## Finding the biaxial strain in the (001) plane at which Ba2YCu3O7 (Pmmm) reaches a target in-plane stress

Calculations with PET-MAD-S 1.6 in UPET 0.3.1 were used to determine the biaxial strain in the (001) plane at which Ba2YCu3O7 (Pmmm) attains an in-plane stress of −3.503 GPa, within 0.300 GPa. Within this study, runs can be made at -1, -0.5, +0.5 and +1 % and at no other setting.

We started at −0.5 %, which gives −1.632 GPa.

At this stage the result was too high. It is known that more stretching needs more tensile stress, so −1 % was chosen next, giving −3.315 GPa.

The result agrees with the target of −3.503 GPa within the tolerance, so the search stopped here.